It is asked at which strain along [100] under uniaxial stress the transverse strain of W3MoO12 (Cm) reaches 0.8 %, within 0.1 %. The question is answered by calculations with PET-OMat-S in UPET. The settings open to calculation are restricted to -2.4, -1.2, +1.2 and +2.4 %.

The search is begun at +1.2 %, where -0.4 % is obtained. Because the current result is too low and a crystal that is stretched in one direction usually shrinks across it, the search proceeds to -1.2 %. The value found there is 0.4 %. A straight line drawn through the last two points meets the target at about -2.4 %. The next run is carried out at the nearest available setting, -2.4 %, with the result 0.8 %. The tolerance is thereby met, and no further runs are needed.